# Target density for CdTe (zinc blende): a scan over biaxial strain in the (001) plane

This search looks for the biaxial strain in the (001) plane that brings the density of CdTe (zinc blende) to 5.700 g/cm³. A deviation of up to 0.010 g/cm³ is accepted. All runs use Stillinger-Weber in LAMMPS 22 Jul 2025. The set of possible settings was limited to -1.5, 0, +1.5 and +3 %.

A first calculation at 0 % returns 5.788 g/cm³. The value obtained so far is too high. Since stretching a crystal usually lowers its density, the search moves to +3 %. This run gives 5.606 g/cm³.

A linear estimate from the last two points puts the target near +1.5 %. We run at +1.5 %, the closest setting available. The result is 5.694 g/cm³. The tolerance is met, and the search stops after three runs.